Zn6Te2Se3S (P3m1): finding the pressure that gives the wanted density

For Zn6Te2Se3S (P3m1), which pressure gives a density of 5.39 g/cm³? A result within 0.01 g/cm³ counts. We find out with Stillinger-Weber in LAMMPS 22 Jul 2025. Only a fixed set of settings can be run: 0, 1.5, 3 and 4.5 GPa.

First run: at 0 GPa, we get 5.22 g/cm³. With the value too low, we look to what we know: pressure raises the density. This points to 1.5 GPa, which gives 5.31 g/cm³.

From the last two runs, a linear estimate puts the target at about 2.8 GPa. We take 3 GPa, the closest available. It gives 5.39 g/cm³. Good, that is within the tolerance. No more runs are needed.